Finding the strain along [010] under uniaxial stress that gives Cd2AsPTe6 (Cm) a chosen uniaxial stress

This section looks for the strain along [010] under uniaxial stress that gives Cd2AsPTe6 (Cm) a uniaxial stress of -0.8 GPa, allowing a tolerance of 0.1 GPa. The calculations were carried out with PBE+D3(BJ) in Quantum ESPRESSO 7.5. For this part of the report, the only settings that could be modelled were -1.5, -0.75, +0.75 and +1.5 %.

The first run, at +1.5 %, gives 0.6 GPa.

It is known that more stretching needs more tensile stress. As the result up to this point was too high, this pointed towards +0.75 %, which gave 0.3 GPa.

A linear estimate from the last two runs puts the target at roughly -2.00 %, so the next run was at -1.5 %, the closest setting available. It gives -0.8 GPa.

This lies close enough to the target of -0.8 GPa, and the search was therefore stopped after three runs.